Which of 11 crystals that contain scandium has a shear modulus of 157 GPa, within 4 GPa? To find out, we calculate the shear modulus of one candidate after another with PET-OMAD-S in UPET. The table below gives the formation energy of the candidates, as obtained in earlier calculations.

| candidate | structure | formation energy (eV/atom) |
|---|---|---|
| Sc2GaBiN4 | C2/m | -0.7597 |
| ScVGaAs | Pmn2_1 | -0.5297 |
| Sc4Cu3Ag | Im-3m | -0.2571 |
| Sc3Rh2Ru | P-3m1 | -0.8750 |
| Sc3Al3Ga2As8 | Cmm2 | -0.5097 |
| Sc3Al2N5 | C2/m | -1.7211 |
| ScPdSi | Pnma | -1.0683 |
| Sc4AlGa2InN8 | P2/m | -1.1440 |
| Sc2ZnCd | Heusler | -0.3434 |
| LuScIn2N4 | Cm | -0.8242 |
| YScAl2N4 | C2/m | -1.5275 |

The choice of candidates is guided by earlier results for crystals that contain scandium, in which a higher formation energy mostly came with a lower shear modulus. We start with LuScIn2N4, which gives 114 GPa. That is below the target, so we choose Sc4AlGa2InN8, whose formation energy of -1.1440 eV/atom is lower. It gives 130 GPa. Following a straight line through the last two results, the target should lie near a formation energy of -1.6837 eV/atom. The closest remaining candidate, Sc3Al2N5 at -1.7211 eV/atom, gives 157 GPa. This crystal is the one sought, and the search ends with three runs in total.